## Screening crystals that contain manganese by their mean nearest-neighbour distance

Suppose we want a crystal with a mean nearest-neighbour distance of 2.4381 Å, give or take 0.0100 Å, among 8 crystals that contain manganese. We calculate the mean nearest-neighbour distance of the candidates one by one with PBEsol, using the unnamed code. We do not need to calculate the mean atomic mass, because it is already known for all candidates, and the table lists it.

| candidate | structure | mean atomic mass (u) |
|---|---|---|
| MnCdSeS | R3m | 69.59 |
| Ti3NbMn4 | Fmmm | 57.03 |
| Mn4FeRh7Si4 | P-43m | 69.27 |
| YMnSi | P4/nmm | 57.31 |
| MnPtTe2 | Pmma | 126.30 |
| CaMnSbBr | Pmm2 | 74.17 |
| La2Mn2O7 | Fd-3m | 45.43 |
| MnCo2 | cubic Laves | 57.60 |

A useful guide here comes from earlier results for crystals that contain manganese. In these, a higher mean atomic mass is mostly found together with a larger mean nearest-neighbour distance, and we chose candidates accordingly.

We start with CaMnSbBr. Its mean nearest-neighbour distance is 2.7482 Å. This is too high, so we next take a crystal with a lower mean atomic mass: La2Mn2O7, whose mean atomic mass is 45.43 u. It gives 2.0143 Å. Drawing a straight line through the last two results, we expect the target near a mean atomic mass of 62.03 u. The closest remaining candidate is MnCo2 (57.60 u), which yields 2.4433 Å. So this is the crystal that was sought, and the search ends at this point.